We determine the biaxial strain in the (0001) plane at which the Fermi velocity of FeNi (R-3m) reaches 3.340 ×10⁵ m/s to within 0.010 ×10⁵ m/s, using PBE calculations performed with SIESTA. The available runs are restricted to settings of 0, +0.5, +1 and +1.5 %.

A first calculation is made at 0 %, giving 3.459 ×10⁵ m/s.

A result that is too high at the outermost setting leaves only one direction open. The subsequent run therefore used +1 %, for which the value was 3.338 ×10⁵ m/s. The result agrees with the target of 3.340 ×10⁵ m/s within the tolerance, which concludes the search.